### Finding the pressure that gives Pd (fcc) a chosen volume per atom

Which pressure gives Pd (fcc) a volume per atom of 15.155 Å³, to within 0.090 Å³? PET-OMat-S runs in UPET settle this. Runs are possible only at the following settings: 0, 5, 10 and 20 GPa.

First run: 0 GPa, giving 15.328 Å³. So far the value is too high, and pressure lowers the volume per atom. Hence the next run uses 10 GPa. Result: 14.510 Å³.

The runs at 0 GPa and 10 GPa bracket the target. A run at 5 GPa, between them, gives 14.884 Å³. Neither 0 GPa nor 5 GPa, which are neighbours, gives a result within the tolerance of the target, although 15.155 Å³ lies between their results. The best is 0 GPa at 15.328 Å³. Interpolating linearly gives about 1.9 GPa for the target.

In order, the runs were as follows.

| pressure (GPa) | volume per atom (Å³) |
|---|---|
| 0 | 15.328 |
| 10 | 14.510 |
| 5 | 14.884 |